## The biaxial strain in the (11-20) plane at which LaLuAl2O6 (P-3m1) has the wanted minimum direct gap

I looked for the biaxial strain in the (11-20) plane at which the minimum direct gap of LaLuAl2O6 (P-3m1) hits 3.695 eV (tolerance 0.005 eV), using PBE in CP2K. Geometries come from an earlier relaxation with r2SCAN. Runs are only available at 0, +0.75, +1.5 and +2.25 %.

I started at 0 % and got 3.757 eV.
The value from the first run, at the edge of the available settings, is too high. That leaves one direction only, and +0.75 % gives 3.727 eV.
Drawing a straight line through the last two results gives about +1.55 %. At +1.5 %, the closest setting, the result is 3.692 eV.
That is within the tolerance, so the search stops here.